# Density of states near the Fermi level among crystals of space group Pmma

We looked for a crystal among 11 crystals of space group Pmma whose density of states near the Fermi level is 0.39 states/eV per atom, with a tolerance of 0.03 states/eV per atom. Each candidate was calculated in turn with r2SCAN in GPAW. Here are the mean nearest-neighbour distances of all the candidates, as found in earlier calculations.

| candidate | mean nearest-neighbour distance (Å) |
|---|---|
| TaNbN2 | 2.205 |
| NbRh | 2.747 |
| Si3Sn | 2.423 |
| PtW | 2.743 |
| Ti2SiGe | 2.600 |
| AgW | 2.689 |
| Si3C | 2.003 |
| NbIr | 2.762 |
| NbHg | 2.897 |
| Te | 3.064 |
| AgMo | 2.671 |

Previous results for crystals of space group Pmma suggest that the mean nearest-neighbour distance and the density of states near the Fermi level tend to rise together: a larger mean nearest-neighbour distance mostly means a higher density of states near the Fermi level. We let this guide our choice.

For NbRh, our first candidate, we get a density of states near the Fermi level of 0.95 states/eV per atom.

This is too high, so next we tried a crystal with a smaller mean nearest-neighbour distance: TaNbN2, whose mean nearest-neighbour distance is 2.205 Å. It gives 0.16 states/eV per atom.

A straight line through the last two results puts the target at a mean nearest-neighbour distance of about 2.363 Å. Of the candidates left, Si3Sn comes nearest (2.423 Å), and it gives 0.08 states/eV per atom.

This goes against the rule of thumb: Si3Sn takes us further from the target. Clearly the mean nearest-neighbour distance does not decide everything, so we continued. With the value below the target, PtW is tried next for its larger mean nearest-neighbour distance of 2.743 Å. The result is 0.58 states/eV per atom.

Drawing a straight line through the two latest results, we expect the target near a mean nearest-neighbour distance of 2.621 Å. The closest remaining candidate is Ti2SiGe at 2.600 Å, which gives 0.38 states/eV per atom.

The result for Ti2SiGe, 0.38 states/eV per atom, is within the tolerance, so Ti2SiGe is our answer. The search took five runs.